A search was made among 10 films that contain oxygen for an electron affinity of 4.655 eV, within 0.200 eV, with each candidate calculated in turn using PBEsol in VASP. The atomic positions and cell shapes were taken from an earlier relaxation with LDA.

Values of the band gap for each candidate were available from earlier calculations and are listed in the following table.

```
candidate        crystal structure                    film  band gap (eV)
ZrSi3O8(100)                  Cmmm                   8.9 Å          1.979
SiO2(001)                 P4_12_12                   8.6 Å          3.665
LaYSc2O6(010)                   Cm                   6.8 Å          2.751
NbAlO4(010)                   Cmmm                   9.7 Å          1.457
Zr2Hf3O10(100)                   –  9 Å, Zr at the surface          3.027
TiO2(110)                   rutile                   6.4 Å          2.422
ScInCdO4(11-20)                R3m                   8.5 Å          1.637
InGaZnO4(11-20)                R3m                   8.2 Å          1.466
HfO2(100)                        –  9 Å, Hf at the surface          3.270
GeO2(101)                        –   7 Å, O at the surface          1.216
```

Earlier work on films that contain oxygen had shown a general tendency for a larger band gap to accompany a smaller electron affinity, and the search followed this tendency.

Starting with GeO2(101), the calculation gave 6.315 eV.

The value lay above the target, so the search moved to a larger band gap. For ZrSi3O8(100), with 1.979 eV, the calculation gave 4.765 eV.

This crystal satisfied the requirement of 4.655 eV, and the search closed after two runs.